At which biaxial strain in the (0001) plane does the minimum direct gap of CsRbMg2Cl6 (P-6m2) come to 5.93 eV, within 0.01 eV? We answered this with r2SCAN calculations in GPAW. The crystal structures had been relaxed beforehand with PBE. Only -3, -2, -1 and 0 % are available as settings for the runs.

The run at -1 % gives 5.83 eV. This is too low. To find the direction, we made a second run at -2 %, which gives 5.89 eV.

A straight line through the last two runs reaches the target at about -2.7 %. The nearest available setting is -3 %, which gives 5.93 eV. With 5.93 eV at -3 %, the target is met after three runs.